The target is a mean nearest-neighbour distance of 1.998 Å for Ti3WO8 (C222), within 0.005 Å. The setting to vary is share of Ti replaced by Hf. Each run uses PBEsol in VASP. The settings at which a calculation may be performed are restricted to 0, 33.3, 66.7 and 100 %.

The first result is 1.960 Å. It comes from the run at 33.3 %. The result falls short of the target. A second run is needed to find the direction. At 0 % the value is 1.939 Å.

A linear estimate from the last two runs points to about 94 %. The run at 100 % is the nearest possible. Its value is 2.032 Å. A linear estimate puts the target near 63 %. The nearest setting available is 66.7 %. There the result is 2.000 Å. This result is within the tolerance. In total the search used four runs.